The aim was to find, among 11 crystals of three elements, one whose minimum direct gap is 3.437 eV to within 0.200 eV. I used G0W0@LDA in ABINIT and calculated one candidate at a time. For the structures I relied on a prior relaxation with PBE. For all candidates, the mean atomic mass was known beforehand. It is listed here.

<table>
<tr><th>candidate</th><th>structure</th><th>mean atomic mass (u)</th></tr>
<tr><td>LiCdF3</td><td>cubic perovskite</td><td>35.27</td></tr>
<tr><td>InAlSb2</td><td>P-4m2</td><td>96.33</td></tr>
<tr><td>KNbO3</td><td>R3m</td><td>36.00</td></tr>
<tr><td>RbAu3Se2</td><td>P-3m1</td><td>139.05</td></tr>
<tr><td>HfGeO4</td><td>Cmmm</td><td>52.52</td></tr>
<tr><td>CsPbI3</td><td>cubic perovskite</td><td>144.16</td></tr>
<tr><td>BPO4</td><td>I-4</td><td>17.63</td></tr>
<tr><td>Cd2SeS</td><td>P3m1</td><td>83.96</td></tr>
<tr><td>YAlN2</td><td>P4/mmm</td><td>35.98</td></tr>
<tr><td>MgZnO2</td><td>P3m1</td><td>30.42</td></tr>
<tr><td>RbHgF3</td><td>cubic perovskite</td><td>68.61</td></tr>
</table>

For crystals of three elements, earlier results indicate that a higher mean atomic mass mostly goes with a smaller value of minimum direct gap, and I chose the candidates with this in mind.

For the first candidate, LiCdF3, the minimum direct gap is 4.280 eV.

The result lies above the target, so the next candidate was HfGeO4, with a higher mean atomic mass of 52.52 u. Its result is 3.335 eV.

This is the crystal sought, with a value that matches 3.437 eV within the tolerance.